**The elastic constant C44 of crystals that contain indium: selection of a crystal with the wanted value**

The elastic constant C44 is calculated with PET-OMAD-S in UPET for one candidate at a time, until one of 14 crystals that contain indium gives 123 GPa within 2 GPa.

From previous calculations, the formation energy is available for each candidate. These values are given below.

```
candidate	structure	formation energy (eV/atom)
Zn3In2	R-3m	0.086
Ga2InAs3	P3m1	-0.249
Ga2In3Sb4N	R3m	0.081
InCu3	Cu3Au type	0.021
Y2Sc2InN5	I4/mmm	-1.494
Ga2In5SbAs6	R3m	-0.174
Y2InPdGe4	P4/mmm	-0.572
HfInCu2	Heusler	-0.203
Ga3InAsN3	P3m1	-0.170
GaIn2As3	I-4m2	-0.219
AlIn4Sb3As2	R3m	-0.115
AlIn6As2P5	I4mm	-0.056
GaIn3As2N2	P-4m2	0.036
Ga4In4Bi4Sb3As	R3m	0.004
```

In choosing among the candidates, use is made of the observation that, for crystals that contain indium, a higher formation energy mostly goes with a lower elastic constant C44.

The first candidate is Ga2In3Sb4N, with an elastic constant C44 of 16 GPa. Too low. A lower formation energy is chosen next, that of Y2Sc2InN5 (−1.494 eV/atom), which yields 122 GPa. This matches 123 GPa within the tolerance, so the search is concluded with this crystal.